### Finding a crystal with a set density among crystals of space group C2/m that contain platinum

The search covers 14 crystals of space group C2/m that contain platinum. Target: a density of 15.405 g/cm³, within 0.400 g/cm³. Each candidate is calculated in turn, with PBE in the unnamed plane-wave code.

The table below gives the known mean atomic mass of each candidate.

| candidate | mean atomic mass (u) |
|---|---|
| Co4PtSi10 | 47 |
| Fe3Ni2Pt | 80 |
| Fe2NiPt | 91 |
| Zr2PtSnS8 | 63 |
| Ni3Pt | 93 |
| Hf4CdPt | 170 |
| Mn3Fe2CoPt2 | 91 |
| NiCu2Pt | 95 |
| LuZrPt4 | 174 |
| Li2Pd2PtSN8 | 40 |
| Fe3NiPt2 | 103 |
| Mg2PdPt | 88 |
| NiPt | 127 |
| Ni5Pt | 81 |

Earlier results cover crystals of space group C2/m that contain platinum. In these, the density is mostly higher where the mean atomic mass is higher. The search uses this as a guide. The search starts with NiCu2Pt. The result is 12.459 g/cm³. Too low. NiPt, with a higher mean atomic mass of 127 u, comes next. It yields 15.671 g/cm³. The result matches 15.405 g/cm³. This crystal is the answer.